Searching films that contain zinc for a chosen electron affinity

To find which of 16 films that contain zinc reached an electron affinity of 4.26 eV, within 0.10 eV, candidates were calculated singly with PBE in SIESTA 5.4.2. All crystal structures had been relaxed beforehand using PBEsol. Previous calculations supplied the starting point, namely the band gap of each candidate, listed here.

```
candidate         crystal structure                    film  band gap (eV)
ZnCd2S3(100)                     C2                  12.0 Å           2.03
MnZnTe2(11-20)                  R3m                   8.7 Å           0.40
Zn3W3Se4O8(001)                   –  7 Å, Se at the surface           0.32
MgZnHF3(110)                   Cmcm                   9.0 Å           5.56
ZnSiAs2(110)                  I-42d                   4.0 Å           1.23
MgZnHgTe3(100)                 Imm2                   8.9 Å           1.64
Zn5TeSe3S(010)                 Imm2                   4.0 Å           2.44
MgZn2CdS4(11-20)               P3m1                   5.9 Å           2.95
Zn2CdHgS4(010)                   Cm                   7.9 Å           2.13
ZnHgSe2(11-20)                 P3m1                   4.1 Å           2.38
Zn4CdSe5(100)                 I-4m2                   8.1 Å           1.96
ZnS(11-20)                   P6_3mc                   5.7 Å           3.07
ZnBe3O4(110)                   Amm2                   3.9 Å           3.62
BaSrZn2S2O2(010)               Amm2                   7.7 Å           2.35
ZnWO4(001)                        –   7 Å, O at the surface           2.21
HfZnO3(11-20)                   R3c                   7.9 Å           3.07
```

The choice of candidates drew on a pattern seen earlier in films that contain zinc: where the band gap was larger, the electron affinity was mostly smaller.

The first candidate was ZnCd2S3(100), with an electron affinity of 4.00 eV. That was too low, so the next candidate had a smaller band gap: Zn4CdSe5(100), with 1.96 eV. It gave 3.72 eV. The value for Zn4CdSe5(100) ended up further from the target, so the band gap evidently did not settle everything. The search proceeded. Since the value was below the target, ZnSiAs2(110) was tried next, with a smaller band gap of 1.23 eV. The result was 4.20 eV. With that result, the search had found its crystal after three runs.